**Finding the biaxial strain in the (10-10) plane at which Si3Ge (P3m1) reaches a target density**

The task is to tune the biaxial strain in the (10-10) plane for Si3Ge (P3m1) until its density is 3.11 g/cm³, give or take 0.01 g/cm³. Each run is a Tersoff calculation in LAMMPS 22 Jul 2025. The setting is limited to a fixed set. It can take -2, -1, 0, +1 and +2 %, and nothing in between.

At 0 %, the first run gives 3.16 g/cm³. We try +2 % next, because the value is too high and stretching a crystal usually lowers its density. The run gives 3.07 g/cm³. A straight line through the last two runs reaches the target at about +1.1 %. The nearest available setting is +1 %. It gives 3.11 g/cm³. This meets the target of 3.11 g/cm³. The search took three runs.

All runs so far are collected in the table below, in order.

```
strain (%)  density (g/cm³)
0                      3.16
2                      3.07
1                      3.11
```